### Density of PbCl2 (Pnma) as a function of biaxial strain in the (010) plane

A target density of 5.793 g/cm³, with a tolerance of 0.010 g/cm³, is set for PbCl2 (Pnma). The required biaxial strain in the (010) plane is located by calculations with PBEsol in VASP 6.6.1. The available settings are limited to 0, +1.2, +2.4 and +3.6 %.

The first run, at 0 %, gives 6.025 g/cm³. Because stretching a crystal usually lowers its density, and the value so far is too high, the search was moved to +1.2 %. A value of 5.950 g/cm³ was found. From a straight line through the two most recent results, the target is expected near +3.7 %. At +3.6 %, the closest available setting, 5.790 g/cm³ is obtained. With this, 5.793 g/cm³ is reached within the tolerance, and no further setting is tried.